The aim is to find the biaxial strain in the (100) plane at which the density of MnFe2Pt (Pmm2) reaches 11.093 g/cm³, within 0.005 g/cm³. Calculations with PBE in the unnamed code are used to answer this. Calculations are available only at the settings 0, +1, +2 and +3 %.

A first calculation at 0 % gives a value of 11.182 g/cm³. It is established that stretching a crystal usually lowers its density. Since the value so far is too high, the search moved to +2 %, where the calculation gave 11.105 g/cm³. The value moved toward the target without reaching it. Continuing in the same direction, a run at +3 % gives 11.090 g/cm³. That result is within the tolerance, and the search is complete after three runs. Exactly 11.093 g/cm³ would correspond, by interpolation between the runs, to about +2.80 %.